Selecting a crystal from films with (11-20) faces by its electron affinity

Among 16 films with (11-20) faces, the workflow searches for one with an electron affinity of 4.11 eV within 0.10 eV. The electron affinity is obtained from PBE calculations in VASP, one candidate at a time. Before these calculations, the structures had been relaxed with a different method, PBEsol. Previous calculations have determined the band gap of each candidate. These values are collected in the table below.

| candidate | crystal structure | film | band gap (eV) |
|---|---|---|---|
| AlGaInAs3(11-20) | P3m1 | 6.2 Å | 0.340 |
| SiGe(11-20) | P3m1 | 5.9 Å, H-capped | 1.505 |
| Al3AsP2(11-20) | P3m1 | 5.9 Å | 0.338 |
| Cs2NaBr3(11-20) | P-3m1 | 9.5 Å | 3.883 |
| Al2O3(11-20) | R-3c | 7.2 Å | 3.247 |
| AlInTeC(11-20) | R3m | 7.1 Å | 0.436 |
| Sc2TeSeO(11-20) | R3m | 5.5 Å | 1.359 |
| SiC(11-20) | wurtzite | 9.2 Å, H-capped | 2.845 |
| Zn2Cd3Se2S3(11-20) | R3m | 8.1 Å | 1.798 |
| Pb2TeSe(11-20) | R-3m | 4.4 Å | 1.281 |
| AlH3(11-20) | R-3c | 11.0 Å | 2.081 |
| LiNbO3(11-20) | R3c | 5.1 Å | 3.554 |
| CaCdF4(11-20) | R-3m | 7.6 Å | 4.062 |
| Ge3Sn(11-20) | P3m1 | 10.4 Å, H-capped | 0.830 |
| AgHF2(11-20) | R-3m | 9.3 Å | 1.789 |
| AlBN2(11-20) | – | 8 Å, Al at the surface | 2.426 |

Previous results for films with (11-20) faces point to a common trend, in which candidates with a larger band gap mostly have a smaller electron affinity. This trend is used to pick the next candidate.

For the first candidate, Sc2TeSeO(11-20), the calculation gives 3.69 eV. The result is below the target. The search therefore moves to a crystal with a smaller band gap, Ge3Sn(11-20) (0.830 eV), which gives 3.61 eV. Contrary to the rule of thumb, Ge3Sn(11-20) lies further from the target than the previous candidate. This shows that the band gap is not the only factor, and the search goes on. Because the value is too low, the search turns to Al3AsP2(11-20), which has a smaller band gap (0.338 eV). The calculation gives 5.14 eV. By a straight line through the two latest results, the target lies near a band gap of 0.669 eV. So next is AlInTeC(11-20), at 0.436 eV: 4.15 eV. With 4.15 eV, AlInTeC(11-20) meets the target, and no further candidates need to be calculated.